The objective is to find, among 13 crystals that contain platinum, a crystal whose minimum direct gap is 0.578 eV within 0.080 eV. Each candidate is calculated separately with LAK in VASP 6.6.1. The geometries were taken from an earlier relaxation with r2SCAN.

Known values of the mean atomic mass for the candidates are as follows.

```json
[
  {"candidate": "Cs2PtC2", "structure": "P-3m1", "mean atomic mass (u)": 96.98},
  {"candidate": "PtSnSe", "structure": "P2_13", "mean atomic mass (u)": 130.92},
  {"candidate": "BaSrPt2O6", "structure": "P-6m2", "mean atomic mass (u)": 71.11},
  {"candidate": "YPtSb", "structure": "half-Heusler", "mean atomic mass (u)": 135.25},
  {"candidate": "Cs2PtBr6", "structure": "Fm-3m", "mean atomic mass (u)": 104.48},
  {"candidate": "CaPt", "structure": "P2_13", "mean atomic mass (u)": 117.58},
  {"candidate": "Ti2GaPt2Sb", "structure": "I-42d", "mean atomic mass (u)": 112.90},
  {"candidate": "PtSi3P2", "structure": "P1", "mean atomic mass (u)": 56.88},
  {"candidate": "PtSnO4", "structure": "P2/m", "mean atomic mass (u)": 62.96},
  {"candidate": "K2PtF6", "structure": "P-3m1", "mean atomic mass (u)": 43.03},
  {"candidate": "Ba3PtO4", "structure": "I4/mmm", "mean atomic mass (u)": 83.88},
  {"candidate": "PtSnS4", "structure": "P2/m", "mean atomic mass (u)": 73.67},
  {"candidate": "PtO2", "structure": "Pnnm", "mean atomic mass (u)": 75.69}
]
```

Previous results for crystals that contain platinum suggest that a higher mean atomic mass is mostly accompanied by a smaller minimum direct gap. The next candidate is chosen on this basis. For PtSnSe, the first candidate, the calculated minimum direct gap is 1.049 eV. Since the result exceeds the target, the next candidate should have a higher mean atomic mass. This is YPtSb (135.25 u), which gives 0.568 eV. This is the crystal in question, and no further candidates are examined.